The task is to determine at which biaxial strain in the (010) plane the density of Si3Ge3N8 (C2) comes to 4.625 g/cm³ within 0.009 g/cm³. Each run is a PET-OMat-S calculation in UPET. Runs are available only at -2, -1, 0, +1 and +2 %, and no intermediate settings may be used.

Our first run is made at 0 %, and it gives 4.604 g/cm³.

So far the value is too low. Since stretching a crystal usually lowers its density, the next setting should lie on the side that corrects this, and we therefore try −2 %, which gives 4.695 g/cm³.

The results at −2 % and 0 % bracket the target, so we choose −1 % between them. This gives 4.649 g/cm³.

The target of 4.625 g/cm³ falls between the results for −1 % and 0 %, two neighbouring settings, and neither of these results lies within the tolerance. The nearer is 0 %, at 4.604 g/cm³. If the result changed linearly between the two settings, the target would be reached at about −0.5 %.